At what pressure does the density of Co2CuBiO4 (C2/m) come to 8.62 g/cm³, give or take 0.04 g/cm³? This search answers the question with PBEsol calculations run in the unnamed code. Runs are available at 0, 5, 10, 15 and 20 GPa and at no other settings.

Starting at 0 GPa, we get a result of 8.41 g/cm³. The value obtained so far is too low. Since pressure raises the density, the next run uses 5 GPa, which gives 8.65 g/cm³. That is within the tolerance, and the search stops here, after two runs in total.